This part concerns Pb2SeS (P4/mmm). Using PBEsol calculations in Quantum ESPRESSO 7.5, I search for the strain along [001] under uniaxial stress at which its density is 7.99 g/cm³, give or take 0.01 g/cm³. Runs are possible only at 0, +1, +2 and +3 %, so the answer has to come from these settings.

At +2 % I get 7.93 g/cm³. The value so far was too low. Since stretching a crystal usually lowers its density, I moved to 0 %, on the side this points to, and obtained 8.06 g/cm³. From a straight line through the two most recent points, the target should be near +1.1 %. Running at +1 %, the closest available setting, gives 7.99 g/cm³. This result lies within the tolerance, and I ended the search at this point.